The question for this entry: which of 9 crystals of space group F-43m has a density of 3.936 g/cm³, within 0.300 g/cm³? We calculate the density with PBE in Quantum ESPRESSO, one candidate at a time.

The table below lists the mean atomic mass of each candidate, which is already known.

| candidate | mean atomic mass (u) |
|---|---|
| Cu2AuBi | 133.26 |
| AlCoMo2 | 69.45 |
| Cd4SiSnO8 | 51.74 |
| AlFeNiAg | 62.35 |
| K2ZrZnO4 | 37.35 |
| CaSO4 | 22.69 |
| SiGe5N8 | 35.95 |
| LiAlIr4O8 | 66.49 |
| LiTiPbH6 | 29.78 |

For crystals of space group F-43m, earlier results show a density that is mostly higher where the mean atomic mass is higher. We let this guide which candidate to try.

The first candidate is AlCoMo2. Its density comes out as 8.181 g/cm³. That is too high, so next we take a crystal with a lower mean atomic mass: LiTiPbH6, whose mean atomic mass is 29.78 u. It gives 4.266 g/cm³. Fitting a straight line to the last two results gives an estimated mean atomic mass of 26.44 u. CaSO4, at 22.69 u, is the best match left. It yields 1.456 g/cm³. This search ended without a match. Going by the results so far and the rule that guided the search, the crystal we want should have a mean atomic mass between 22.69 u and 29.78 u, but none of the candidates we have not yet tried falls in that range. The closest we came was LiTiPbH6, at 4.266 g/cm³.